### Finding the biaxial strain in the (0001) plane that gives Cd2Hg2Te3Se (R3m) a chosen density

The aim is to find the biaxial strain in the (0001) plane at which Cd2Hg2Te3Se (R3m) has a density of 7.04 g/cm³, within 0.01 g/cm³. The runs use Stillinger-Weber in LAMMPS 22 Jul 2025. Calculations are available only at -0.75, 0, +0.75 and +1.5 %.

The search starts at 0 %. This gives 6.98 g/cm³.

The last result was too low. In general, stretching a crystal usually lowers its density. This led to -0.75 % as the next setting, with a result of 7.04 g/cm³. The result lies within the tolerance. No further runs were needed.